Finding a crystal with a set mean nearest-neighbour distance among crystals of three elements

Here the question was which of 10 crystals of three elements reaches a mean nearest-neighbour distance of 2.616 Å, to within 0.040 Å. The candidates were done one after another with PBE in VASP 6.6.1.

What we did know from the start is the mean atomic mass of each crystal:

| candidate | mean atomic mass (u) |
|---|---|
| BaLiBi (P-62m) | 117.8 |
| LaZnGa (P-6m2) | 91.3 |
| Al2CdTe4 (I-4) | 96.7 |
| Mg6AuPt (P-6m2) | 67.2 |
| TiCoSi (Pnma) | 45.0 |
| Ni2CuSn (F-43m) | 74.9 |
| Al3B5C (Amm2) | 16.3 |
| Ga2AsN (R3m) | 57.1 |
| BiAsSe4 (Cm) | 100.0 |
| ZnSiO3 (R3c) | 28.3 |

Earlier results for crystals of three elements show that those with a higher mean atomic mass mostly have a larger mean nearest-neighbour distance. That gives a sensible way to choose which candidate to try.

The search begins with ZnSiO3. Its mean nearest-neighbour distance is 1.838 Å. That is too low, so the next candidate should have a higher mean atomic mass: LaZnGa, with a mean atomic mass of 91.3 u. It gives 2.846 Å. The last two results, joined by a straight line, reach the target at a mean atomic mass near 76.9 u. Ni2CuSn is the nearest remaining candidate, at 74.9 u, and comes out at 2.600 Å. That is close enough to 2.616 Å, so the search stops with this crystal.